## Target mean nearest-neighbour distance for ZrTi2N2O (I4mm): search over biaxial strain in the (100) plane

This search targets a mean nearest-neighbour distance of 2.1020 Å, within 0.0006 Å, for ZrTi2N2O (I4mm), varying the biaxial strain in the (100) plane. All runs use PBEsol in the unnamed code. Calculations are available only at the following settings: 0, +0.5, +1 and +1.5 %.

The first run, at +1.5 %, gives 2.1137 Å.
It is known that stretching a crystal usually moves its atoms apart. As the value was too high, the search moved to +0.5 %, and the result was 2.1066 Å.
The linear estimate from the last two runs is about −0.15 %. The run is made at 0 %, the nearest available setting, and gives 2.1024 Å.
This is within the tolerance, and the search was stopped after three runs.